The aim is to identify the pressure for which SiC (P6_3mc) exhibits a density of 3.28 g/cm³ within 0.01 g/cm³. The calculations employ MEAM as implemented in LAMMPS 22 Jul 2025. Calculations could be carried out only at 0, 5, 10 and 15 GPa.

We begin at 0 GPa, which gives 3.22 g/cm³. The current value is too low. As pressure raises the density, the appropriate next setting is 10 GPa, for which the calculation returned 3.35 g/cm³. A linear estimate from the last two runs gives about 4.6 GPa. The nearest setting that can be used is 5 GPa, yielding 3.28 g/cm³. With this result inside the tolerance, the search is complete after three runs in total.

All runs described above are collected in the table below, in chronological order.

| pressure (GPa) | density (g/cm³) |
|---|---|
| 0 | 3.22 |
| 10 | 3.35 |
| 5 | 3.28 |